Choosing the biaxial strain in the (001) plane that gives Na5I2Cl3 (C2/m) a target mean nearest-neighbour distance

This search seeks the biaxial strain in the (001) plane for which the mean nearest-neighbour distance of Na5I2Cl3 (C2/m) equals 2.8633 Å within 0.0005 Å. All runs are PET-OMAD-S calculations in UPET. Only the settings -1, -0.5, 0, +0.5 and +1 % are available for calculation.

Starting at 0 %, the result is 2.8707 Å. The search has so far given a value that is too high. We used the fact that stretching a crystal usually moves its atoms apart to choose the next setting. That setting is −0.5 %. The result is 2.8665 Å. A linear estimate from the last two runs places the target near −0.88 %. The run at −1 %, the nearest available setting, gives 2.8631 Å. This is within the tolerance. The search is complete.